## Solution: choosing among crystals that contain sodium by band gap

Using WC in FLEUR, we calculate the band gap of 10 crystals that contain sodium one by one until we find a band gap of 0.90 eV within 0.20 eV. The structures used here were not relaxed with the same method: they had been relaxed with PBEsol beforehand.

As a guide we use the mean atomic mass, known for all candidates and listed below.

| candidate | structure | mean atomic mass (u) |
|---|---|---|
| Na2Se | antifluorite | 41.7 |
| NaAlGe | P4/nmm | 40.9 |
| K2NaInF6 | Fm-3m | 33.0 |
| NaLi7O4 | Cm | 11.3 |
| NaLaTi2O6 | I-42m | 35.4 |
| NaTaO3 | P4/mbm | 50.4 |
| NaBeSb | P6_3/mmc | 51.3 |
| NaMgSb | P4/nmm | 56.4 |
| NaLi3F4 | Pm-3m | 15.0 |
| NaLi2H3 | P-3m1 | 6.6 |

Previous results for crystals that contain sodium indicate that the band gap is mostly smaller when the mean atomic mass is higher. That helps us choose among the candidates. Starting with NaLi2H3, we find a band gap of 3.70 eV. That is too high, so the next candidate has a higher mean atomic mass: NaLaTi2O6, with 35.4 u. It gives 2.10 eV. The value exceeds the target. Next is Na2Se, with a higher mean atomic mass, namely 41.7 u. The calculation gives 2.01 eV. The value exceeds the target, so NaTaO3, with a higher mean atomic mass of 50.4 u, comes next and gives 2.32 eV. The value for NaTaO3 departs from the target, contrary to the guide. The mean atomic mass is evidently not the only thing that matters, so we keep searching. To come down, the next choice is NaMgSb, whose mean atomic mass of 56.4 u is higher. It gives 1.05 eV. This is within the tolerance: NaMgSb, with 1.05 eV, is the crystal we were looking for.